To find which of 13 crystals of three elements reaches a minimum direct gap of 1.6 eV within 0.2 eV, candidates are calculated in turn with HSE06@PBE in GPAW. The calculations start from structures that had previously been relaxed with PBE+D3(BJ). For all candidates, the mean atomic mass is known in advance, as shown below.

```
candidate	structure	mean atomic mass (u)
ZnPS3	C2/m	39
Mo3Se2S4	Cm	64
Mg2SnBr6	C2/m	72
LiGaCl4	C2/m	36
HfSeS	P2_1/m	97
SrCaF4	P4/nmm	34
HfGeTe4	Cmc2_1	127
CaMgCl4	P2/m	34
Hf3SeS5	P3m1	86
Ga8SeS7	P3m1	54
Li2TeO3	C2/c	32
InSbS3	R3m	67
Zr2SeS3	P3m1	60
```

Among crystals of three elements, a higher mean atomic mass has mostly gone together with a smaller minimum direct gap in earlier results, and the search uses this as a guide.

For LiGaCl4, the first candidate, the result is 4.5 eV. The value is above the target. The next candidate therefore has a higher mean atomic mass: Mg2SnBr6, at 72 u, gives 3.9 eV. The result lies above the target, so the next choice is HfSeS, with a higher mean atomic mass of 97 u. This gives 1.6 eV. With a result of 1.6 eV, HfSeS meets the target of 1.6 eV. The search took three runs.